For GaAlAs2 (Cm), we vary the strain along [100] under uniaxial stress until the mean nearest-neighbour distance matches 2.4409 Å to within 0.0007 Å, calculated with GFN1-xTB in tblite. Runs can be carried out only at -1.6, -0.8, 0, +0.8 and +1.6 %, with no intermediate settings.

We start at 0 % and obtain 2.4362 Å.

+1.6 % is chosen next because the value is too low and stretching a crystal usually moves its atoms apart. This run gives 2.4408 Å.

This value falls inside the tolerance, which concludes the search.